We look for the crystal among 9 films that contain barium whose ionisation energy is 3.6 eV, within 0.1 eV, and calculate the ionisation energy of one candidate at a time with HSE06 in the unnamed plane-wave code. Before these calculations, the crystal structures had been relaxed with r2SCAN. For each candidate, earlier calculations already provide the band gap. The following table summarises these values.

| candidate | crystal structure | film | band gap (eV) |
|---|---|---|---|
| BaMo3Te3(0001) | P6_3/m | 4.6 Å | 1.6 |
| BaAlGeF(101) | P4/nmm | 3.9 Å | 1.3 |
| BaTiAg2S4(010) | I222 | 10.5 Å | 1.7 |
| BaHfAs2(11-20) | R-3m | 8.0 Å | 0.8 |
| Ba2FeBiO6(110) | Fm-3m | 8.7 Å | 1.8 |
| BaSrCa2Sb2O(100) | I4mm | 4.8 Å | 1.1 |
| Ba3IrO6(010) | C2/m | 12.0 Å | 1.7 |
| Ba2Sr2P2O(100) | I4/mmm | 4.8 Å | 1.1 |
| BaSrSi4(110) | C222_1 | 20.0 Å | 0.3 |

The choice follows a trend from earlier results for films that contain barium: those with a larger band gap mostly have a higher ionisation energy.

1. The first candidate is Ba2Sr2P2O(100), and its ionisation energy is 2.5 eV.
2. Too low, so we pick a crystal with a larger band gap. The choice is BaTiAg2S4(010), at 1.7 eV, which gives 6.0 eV.
3. The linear estimate from the two latest results points to a band gap near 1.3 eV. The closest remaining candidate is BaAlGeF(101), at 1.3 eV, which yields 3.6 eV.

This crystal is the one the search looks for, so the search ends.